This section follows a search for the isotropic strain that gives NaI (rock salt) a width of the top valence band of 0.82 eV, within 0.01 eV, the width of the top valence band being calculated with PBE in the unnamed plane-wave code. Runs are possible at no settings other than -3, -2, -1.5, -1, -0.5, 0, +0.5, +1.5, +2 and +3 %, so the question can be answered only to within the spacing of this set.

The first run, at 0 %, gives 0.89 eV. As the result is too high and one run is not enough to tell the direction, we try +3 % next, which gives 0.75 eV. Drawing a straight line through the last two points, one expects the target near +1.50 %. The run at +1.5 %, the nearest setting to this, yields 0.82 eV. That is close enough to 0.82 eV, so no further run is needed.